# Sc2BiSbTe2Se4 (single layer): adjusting the biaxial strain in its plane to reach a given mean nearest-neighbour distance

The task is to find the biaxial strain in its plane at which Sc2BiSbTe2Se4 (single layer) has a mean nearest-neighbour distance of 2.837 Å, to within 0.002 Å, using calculations with PET-OMat-S in UPET. Only -2, -1, 0, +1 and +2 % are available as settings for the runs, and any answer must be chosen from among them.

We begin with a run at 0 %, which gives 2.826 Å.
Our current result is too low, and we know that stretching a crystal usually moves its atoms apart. This tells us which side of the range to search, and the next run, with +2 %, gives 2.845 Å.
A straight line through the last two runs reaches the target at about +1.2 %. The nearest available setting is +1 %, and it gives 2.836 Å.
The result is within the accepted tolerance, so we can stop.